Bromine-doped crystals: selecting by substitution energy

Question: which of 9 bromine-doped crystals has a substitution energy of 3.1 eV, within 0.2 eV? The substitution energy is calculated with SevenNet-l3i5 in SevenNet 0.13.0, one candidate at a time.

Each candidate has a known distance to the site's neighbours from earlier work. The values are these:

| candidate | crystal structure | defect | mean distance to neighbours (Å) |
|---|---|---|---|
| IrO2 | P4_2/mnm | Br-doped, cell of 24 atoms | 2.291 |
| LiNbO2 | P6_3/mmc | Br-doped, cell of 32 atoms | 3.031 |
| GaN | zinc blende | Br-doped, cell of 32 atoms | 2.422 |
| Ag2HgGeTe3S | Cm | Br-doped, cell of 32 atoms | 2.978 |
| SiO2 | P6_322 | Br-doped, cell of 36 atoms | 2.400 |
| CaTe | rock salt | Br-doped, cell of 32 atoms | 3.268 |
| MgZnO2 | P3m1 | Br-doped, cell of 36 atoms | 2.512 |
| CsCl | CsCl type | Br-doped, cell of 32 atoms | 3.709 |
| Na3Ag2Cl5 | R-3m | Br-doped, cell of 30 atoms | 2.939 |

Earlier data on bromine-doped crystals help here. Those with a larger distance to the site's neighbours tend to have a lower substitution energy. So the distance to the site's neighbours points to the next candidate. First candidate: Br-doped Na3Ag2Cl5, giving 0.4 eV. The value falls short. The choice moves to a smaller distance to the site's neighbours: Br-doped SiO2, at 2.400 Å. It gives 4.8 eV. Linear estimate from the last two results: a distance to the site's neighbours of about 2.608 Å. The nearest remaining candidate is Br-doped MgZnO2 (2.512 Å). Result: 2.4 eV. A straight line through the last two results puts the target at a distance to the site's neighbours of about 2.479 Å. Of the candidates left, Br-doped GaN comes nearest, at 2.422 Å. It gives 3.2 eV. This crystal matches the target 3.1 eV. The search stops after four runs.